For SrLaGaO4 (I4mm), the biaxial strain in the (100) plane giving a volume per atom of 13.11 Å³, with a tolerance of 0.01 Å³, was searched for. The calculations were carried out at the PET-MAD-S 1.6 level using UPET. For this search, computations are limited to the settings -1.5, -1, -0.5 and 0 %.

Initially, 0 % was used, and 13.27 Å³ was obtained. So far the result is too high. It is known that stretching a crystal usually gives it more volume. Accordingly, -0.5 % is chosen as the next setting, and 13.19 Å³ is obtained. Drawing a straight line through the last two points yields about -1.00 % for the target. The next run was therefore performed at -1 %, giving 13.11 Å³. The search was concluded at -1 %, where 13.11 Å³ meets the target of 13.11 Å³. Altogether, three runs were needed.